At what strain along [100] under uniaxial stress does the uniaxial stress of GaInSb2 (P-4m2) come to -0.735 GPa, within 0.100 GPa? Calculations with MACE-MPA-0 in MACE answer this. The computed data cover only the settings -2.4, -1.2, +1.2 and +2.4 %.

Run one, at +1.2 %, gives 0.659 GPa. It is known that more stretching needs more tensile stress. As the value obtained so far is too high, -2.4 % is chosen next and yields -1.427 GPa. A linear estimate places the target at about -1.2 %. The run at the nearest setting, -1.2 %, yields -0.706 GPa. The target of -0.735 GPa is thus met within the tolerance.

All runs are summarized below in the order in which they were carried out.

```
strain (%)  uniaxial stress (GPa)
1.2                         0.659
-2.4                       -1.427
-1.2                       -0.706
```